### A crystal with a given formation energy among crystals that contain zirconium

We search 13 crystals that contain zirconium for a formation energy of −3.4858 eV/atom, within 0.1000 eV/atom. Each candidate is calculated in turn with LDA in GPAW. For each candidate, the volume per atom from earlier calculations is shown in the table.

| candidate | structure | volume per atom (Å³) |
|---|---|---|
| ZrTaSi4 | F222 | 14.90 |
| Ba4ZrHfSi4O16 | P4 | 14.63 |
| ZrHfGa | Ima2 | 18.90 |
| Zr3Ag3Sn2 | P4mm | 19.17 |
| ZrGaIr4 | F-43m | 15.76 |
| ZrIrSb | half-Heusler | 20.20 |
| ZrGe2SnO6 | P4/mmm | 12.81 |
| ZrHfSi2O8 | I-4m2 | 10.60 |
| ZrNbN2 | I4_1/amd | 10.81 |
| ZrHfO4 | Cmmm | 12.23 |
| ZrWC2 | P-6m2 | 10.94 |
| ZrTiSi2 | Pmc2_1 | 15.66 |
| ZrTiGe2 | Amm2 | 16.64 |

In earlier results for crystals that contain zirconium, volume per atom and formation energy mostly rise together. We pick candidates with this in mind.

The search begins with ZrNbN2. The calculated formation energy is −1.8147 eV/atom.

Too high. Next is ZrHfSi2O8, whose volume per atom is smaller at 10.60 Å³. The result is −3.5254 eV/atom.

This meets the target of −3.4858 eV/atom. The search ends here.